At which biaxial strain in the (100) plane does the volume per atom of VInP2Cl2 (Amm2) reach 23.812 Å³, within 0.030 Å³? Calculations with PBE+D3(BJ) in VASP answer this. Runs can only be done at 0, +1, +2 and +3 %. Nothing in between is available.

We start at 0 % and obtain 23.577 Å³.

The value so far is too low. Since stretching a crystal usually gives it more volume, the next run moves to +2 %, which gives 23.976 Å³.

From a linear estimate through the last two points, the target lies near +1.2 %. The closest available setting, +1 %, yields 23.827 Å³.

This meets the tolerance, which ends the search after three runs.